# Identifying a candidate with the required density among crystals of space group P3m1

Using tblite 0.8.0 with GFN1-xTB, the density is calculated for candidates from 13 crystals of space group P3m1, one at a time, until one reaches 3.47 g/cm³ within 0.09 g/cm³. The search is guided by the mean atomic mass, which is already known for all candidates:

| candidate | mean atomic mass (u) |
|---|---|
| Ge11Sn5 | 87 |
| AlGa2In3As6 | 80 |
| Si2Ge | 43 |
| Al5GaP6 | 33 |
| In4As3P | 89 |
| AlGaIn2P4 | 56 |
| Si4GeSn | 51 |
| SiC2 | 17 |
| Al3As2P | 44 |
| ZnCo3Si5 | 43 |
| In3As2P | 88 |
| Ga3As2P | 65 |
| B3P2N | 18 |

Earlier results for crystals of space group P3m1 show that those with a higher mean atomic mass mostly have a higher density, and this guides the choice of candidates.

1. Al5GaP6 is taken first, and its density is 2.50 g/cm³.
2. The result lies below the target. The next choice, Si4GeSn, has a higher mean atomic mass of 51 u and gives 3.52 g/cm³.

This is the crystal that was sought, and the search ends here.